Screening crystals that contain lithium by longitudinal speed of sound

Which of 10 crystals that contain lithium has a longitudinal speed of sound of 6.87 km/s, within 0.20 km/s? The longitudinal speed of sound is calculated with SevenNet-0 in SevenNet, one candidate at a time.

Known in advance is the mean atomic mass of each candidate, as listed here:

| candidate | mean atomic mass (u) |
|---|---|
| LiSc2Co (Heusler) | 39 |
| Li3LaSbP (P3m1) | 52 |
| LiYbRhSb (F-43m) | 101 |
| NaLiAl2O4 (C222_1) | 18 |
| Li2SnTe3 (Cm) | 86 |
| K2Li8TaNbO10 (P1) | 26 |
| Ba2LiGaO4 (P4/mmm) | 52 |
| Li16Sb2N8O (R-3) | 18 |
| Li4NiF7 (F-43m) | 18 |
| Li2HgSiTe4 (I-42m) | 94 |

Earlier results for crystals that contain lithium show that those with a higher mean atomic mass mostly have a lower longitudinal speed of sound, and this guides the choice.

Starting with LiYbRhSb, the result is 3.69 km/s. Since the result is too low, we pick a crystal with a lower mean atomic mass, namely LiSc2Co (39 u), and get 4.89 km/s. The result is too low, so the search moves to a lower mean atomic mass. For Li16Sb2N8O, with 18 u, the value is 6.97 km/s. Here the search ends, since this is the crystal we wanted.